**Searching among crystals of space group I-42d that contain arsenic for a wanted minimum direct gap**

Which of 8 crystals of space group I-42d that contain arsenic has a minimum direct gap of 1.83 eV, within 0.05 eV? We calculate the minimum direct gap with r2SCAN in the unnamed plane-wave code, one candidate at a time.

Earlier calculations give the formation energy for every candidate, as shown in the following table.

\begin{tabular}{lr}
\hline
candidate & formation energy (eV/atom) \\
\hline
MgGeAs2 & -0.36 \\
MgSiAs2 & -0.43 \\
GaAlAs2 & -0.54 \\
ZnSnAs2 & -0.27 \\
ZnGeAs2 & -0.23 \\
In2AsP & -0.38 \\
CaSiAs2 & -0.70 \\
CdSiAs2 & -0.21 \\
\hline
\end{tabular}

When we look at earlier results for crystals of space group I-42d that contain arsenic, a higher formation energy tends to go with a smaller minimum direct gap. That gives us a sensible way to choose.

First up is MgGeAs2, for which we obtain 1.22 eV. To bring the value up toward the target, we try GaAlAs2, with a lower formation energy of -0.54 eV/atom. The result is 1.80 eV. This is within the tolerance of the target, so this crystal is the one we were looking for.